Target: minimum direct gap of 2.015 eV ± 0.100 eV among 12 crystals of three elements. Candidates are calculated one by one with LDA in GPAW 26.7.0. Geometry relaxation was done separately, with PBEsol. The table lists the mean atomic mass, known beforehand, for each candidate.

```
candidate	structure	mean atomic mass (u)
ScAgO2	P6_3/mmc	46.2
YInO3	R3c	50.3
MgZnSe2	R3m	61.9
LaNbO4	I4_1/a	49.3
InAuS3	C2/c	81.6
Pb2TeS	R-3m	143.5
B4AsP3	I-42m	26.4
AlBiO3	R32	56.8
GaAlAs2	F-43m	61.6
MgCdTe2	P3m1	98.0
ZrTiO4	I4_1/a	33.8
AgBiF4	Pmn2_1	65.5
```

For crystals of three elements, earlier results link mean atomic mass and minimum direct gap: where the mean atomic mass is higher, the minimum direct gap is mostly smaller. This sets the order of the search.

Starting with ZrTiO4: 3.263 eV. Too high. AgBiF4, whose mean atomic mass is 65.5 u, is higher in mean atomic mass and gives 2.025 eV. That is within the tolerance around the target of 2.015 eV, so this crystal is the answer. The search took two runs.